**Searching crystals of four elements for a wanted maximum zone-centre phonon frequency without LO shift**

To find which of 9 crystals of four elements comes within 10 cm⁻¹ of a maximum zone-centre phonon frequency without LO shift of 476 cm⁻¹, I ran PET-OMat-S in UPET for one candidate at a time. For each candidate, the volume per atom is known from previous calculations:

```
candidate   structure  volume per atom (Å³)
Pb5Te2Se2S        R3m                  31.5
RbKLa2S4         C2/m                  30.3
LuAu2B2C       I4/mmm                  13.7
ScTaGe2S6       Fm-3m                  22.9
AlGaTl4Sb6         Pm                  35.9
Al6Sb3As2P       P3m1                  26.3
AlIn2AsN2          Pm                  17.6
TiTaSi3Ge          C2                  14.9
Co2SbAsSe2       P2_1                  17.2
```

Earlier results for crystals of four elements show that those with a larger volume per atom mostly have a lower maximum zone-centre phonon frequency without LO shift. I used this to choose the candidates. The first candidate is RbKLa2S4, with a maximum zone-centre phonon frequency without LO shift of 245 cm⁻¹. That is too low, so the next candidate has a smaller volume per atom: Al6Sb3As2P, at 26.3 Å³. It gives 418 cm⁻¹. The linear estimate from the last two results is a volume per atom of about 25.0 Å³. The closest remaining candidate is ScTaGe2S6, at 22.9 Å³, giving 479 cm⁻¹. This is the crystal I was looking for, so the search ends here.